Which of the crystals of space group C2 has the wanted minimum direct gap

Among 8 crystals of space group C2, we look for a minimum direct gap of 2.17 eV within 0.10 eV. Candidates are run one after another, with LDA in GPAW 26.7.0. Before the calculations, the structures were relaxed with PBE.

For all candidates, the mean atomic mass is known in advance:

| candidate | mean atomic mass (u) |
|---|---|
| Si3GeO8 | 23.7 |
| LuYSi2O7 | 39.3 |
| NaLiTaNbO6 | 40.0 |
| SnSiO4 | 35.1 |
| MgHfSi2O7 | 33.7 |
| ZnHg2Te3 | 141.6 |
| SiO2 | 20.0 |
| Bi2AsPO8 | 54.3 |

In crystals of space group C2, a smaller minimum direct gap mostly goes with a higher mean atomic mass, according to earlier results. This guides the search. The search begins with SiO2. The result is 5.56 eV. Above target. ZnHg2Te3 has a higher mean atomic mass, 141.6 u, and gives 0.79 eV. Too low. Next is Bi2AsPO8, whose mean atomic mass is lower, at 54.3 u. The result is 3.43 eV. Summary: no hit. Expected mean atomic mass: between 54.3 u and 141.6 u, based on the results and the search rule. Untried candidates in that range: none. Closest result: Bi2AsPO8, with 3.43 eV.